## The maximum zone-centre phonon frequency without LO shift of Mg5ZnO6 (P2/m) as a function of strain along [001] under uniaxial stress

The question is which strain along [001] under uniaxial stress gives Mg5ZnO6 (P2/m) a maximum zone-centre phonon frequency without LO shift of 623.0 cm⁻¹, within 0.6 cm⁻¹. Runs at several settings with PBE in VASP 6.6.1 answer it. For reference, the available settings are -3.6, -2.4, -1.2 and 0 %, and no others.

A first run is made at 0 %. The result is 613.8 cm⁻¹. Since the first run already used the outermost setting and fell short, only one side of the range is left to try. With −1.2 %, the value comes out at 618.7 cm⁻¹. A linear estimate from the last two runs puts the target near −2.3 %. The closest setting that can be used is −2.4 %, and it gives 622.8 cm⁻¹. That is close enough to the target of 623.0 cm⁻¹, and the search stops here.